In this exercise, we look for the biaxial strain in the (001) plane at which Sn2P (I4_1/amd) has a mean nearest-neighbour distance of 2.743 Å, to within 0.002 Å. The calculations use PBEsol in GPAW 26.7.0. You can only run the calculation at the following settings: 0, +0.75, +1.5 and +2.25 %.

Our first run is at 0 %. The result is 2.750 Å.

With +0.75 %, the next run gives 2.739 Å. This is the only direction left, because the first run used the last setting at one end of the range and its value was too high. Between 0 % and +0.75 % there is no other setting to try, and the target of 2.743 Å falls between their results. Neither result is within the tolerance. We report +0.75 % as the closest, with 2.739 Å, and note that a straight line between the two results crosses 2.743 Å at about +0.48 %.